# Selection among crystals of space group I4/mmm by maximum zone-centre phonon frequency without LO shift

Calculations with PET-OMat-S in UPET 0.3.1 are carried out on 13 crystals of space group I4/mmm, one at a time, to find one with a maximum zone-centre phonon frequency without LO shift of 597.35 cm⁻¹, within 20.00 cm⁻¹. The volume per atom of each candidate is known from earlier calculations and is listed below.

\begin{tabular}{lr}
\hline
candidate & volume per atom (Å³) \\
\hline
NiMo2 & 14.262 \\
ZrFe2Sn2 & 18.927 \\
Sn3SeS2 & 25.914 \\
Mn3Fe2 & 11.108 \\
YZn4Al8 & 17.107 \\
BaAu2Se2 & 25.135 \\
CeRu2Si2 & 17.141 \\
Mg2FeNi4RhC2 & 11.398 \\
Ga4Ni & 17.431 \\
Nb2MoN3 & 10.874 \\
Hf2Cr3N5 & 10.280 \\
Cu2PbS2 & 18.131 \\
Hf2TiVN4 & 10.674 \\
\hline
\end{tabular}

The selection of candidates is guided by earlier results for crystals of space group I4/mmm, in which a larger volume per atom mostly goes with a lower maximum zone-centre phonon frequency without LO shift.

For Cu2PbS2, the first crystal considered, the calculation gives 263.08 cm⁻¹.

The value lies below the target. The search therefore moves to Hf2Cr3N5, whose volume per atom of 10.280 Å³ is smaller, and obtains 594.49 cm⁻¹.

This is the crystal that was sought, and the search concludes here.